Matching a required ionisation energy within films that contain indium

The search covers 10 films that contain indium, and ends when a candidate with an ionisation energy of 4.4 eV, within 0.1 eV, is found. Each PBE calculation is done in GPAW.

Each candidate's band gap is already known from earlier work and is given in the table below.

| candidate | crystal structure | film | band gap (eV) |
|---|---|---|---|
| InSb(110) | zinc blende | 18.8 Å | 0.3 |
| AlIn4P5(100) | Imm2 | 4.1 Å | 1.9 |
| Ga2InBi3(100) | I-4m2 | 4.6 Å | 0.5 |
| Al3Ga2InSb6(100) | C2 | 6.7 Å | 0.4 |
| AlGaIn2As4(010) | Cm | 6.3 Å | 0.5 |
| Al2InAs3(11-20) | P3m1 | 4.2 Å | 1.8 |
| InCuO2(11-20) | R3m | 3.5 Å | 0.8 |
| InAuTe2(11-20) | P3m1 | 9.3 Å | 0.9 |
| In3Sb2As(100) | Imm2 | 6.9 Å | 0.4 |
| In2AsP(001) | P2_13 | 3.7 Å | 1.8 |

Candidates are picked using a trend seen in earlier results for films that contain indium, where a larger band gap mostly goes with a higher ionisation energy.

1. Starting with Al2InAs3(11-20), the result is 5.5 eV.
2. Too high, so InSb(110) is chosen next for its smaller band gap of 0.3 eV. Its result is 4.4 eV.

This is the crystal being sought, so the search ends here.